Picking a candidate from crystals of space group P4/mmm with a given density of states near the Fermi level

The question is which of 8 crystals of space group P4/mmm has a density of states near the Fermi level of 0.096 states/eV per atom, within 0.009 states/eV per atom. The density of states near the Fermi level is calculated with SCAN in VASP, one candidate at a time. Before these calculations, the structures had been relaxed with a different method, r2SCAN.

The mean atomic mass is already known for every candidate, as listed below.

| candidate | mean atomic mass (u) |
|---|---|
| TiVPb2O6 | 60.9 |
| LaTiSeO2 | 59.5 |
| LaTiSO2 | 50.2 |
| TaPb2SbO6 | 81.3 |
| Ba2NbFeO6 | 51.9 |
| Na4OsSN2 | 42.8 |
| K2TiMoO6 | 31.8 |
| LaTiTeO2 | 69.3 |

Among crystals of space group P4/mmm, a higher mean atomic mass has mostly gone together with a higher density of states near the Fermi level in earlier results, and we can use that to pick candidates. The first candidate is Ba2NbFeO6, and its density of states near the Fermi level comes out at 0.150 states/eV per atom. Too high. A lower mean atomic mass should help, so Na4OsSN2 is next, with a mean atomic mass of 42.8 u, and it gives 0.146 states/eV per atom. That is too high, so the next candidate should have a lower mean atomic mass: K2TiMoO6, with 31.8 u. It gives 0.092 states/eV per atom. So this crystal is the one, found after three runs.